# Search over biaxial strain in the (110) plane for a chosen maximum zone-centre phonon frequency without LO shift of AlP (zinc blende)

Search over biaxial strain in the (110) plane for AlP (zinc blende): the maximum zone-centre phonon frequency without LO shift should come to 391.83 cm⁻¹ within 3.00 cm⁻¹. Calculations: GFN1-xTB, tblite. The available settings are -2.4, -1.2, 0, +1.2 and +2.4 %, and no runs can be made at other values.

At 0 % the calculation gives 369.35 cm⁻¹.

Too low. One run does not show which way to go, so a second run is made at −2.4 %: 400.45 cm⁻¹.

On a straight line through the last two runs, the target falls at about −1.7 %. The run at −1.2 %, closest to that, gives 385.22 cm⁻¹.

Neither −2.4 % nor −1.2 % gives a result within the tolerance, although the target of 391.83 cm⁻¹ lies between them and no setting lies between the two. The nearer result comes from −1.2 %: 385.22 cm⁻¹. Interpolating linearly gives roughly −1.7 % for the setting that would hit the target.

The full set of runs follows, in order of execution.

| strain (%) | max. phonon at Γ, no LO shift (cm⁻¹) |
|---|---|
| 0 | 369.35 |
| −2.4 | 400.45 |
| −1.2 | 385.22 |